### Among crystals with the fcc structure: a crystal with a specified elastic constant C12

The aim is to find, among 13 crystals with the fcc structure, one with an elastic constant C12 of 181 GPa, to within 6 GPa. The elastic constant C12 is calculated with PET-MAD-S 1.6 in UPET, one candidate at a time. For each candidate, the mean nearest-neighbour distance from earlier calculations is as follows.

```
candidate  mean nearest-neighbour distance (Å)
Re                                      2.7519
Mg                                      3.1879
Fe                                      2.4033
Hf                                      3.1677
Sb                                      3.3721
Al                                      2.8243
Cd                                      3.1122
Rh                                      2.6892
Cu                                      2.5308
Sc                                      3.2987
Au                                      2.9317
Pd                                      2.7615
In                                      3.3249
```

Among crystals with the fcc structure, a larger mean nearest-neighbour distance has mostly gone with a lower elastic constant C12 in earlier results. The choice follows this.

The search starts with Sc, which gives 39 GPa. As the value is below the target, Cu is chosen next for its smaller mean nearest-neighbour distance of 2.5308 Å. It yields 116 GPa. The result falls short, so a smaller mean nearest-neighbour distance is tried: Fe, at 2.4033 Å, gives 185 GPa. That matches the target of 181 GPa within the tolerance, so this is the crystal looked for, found after three runs.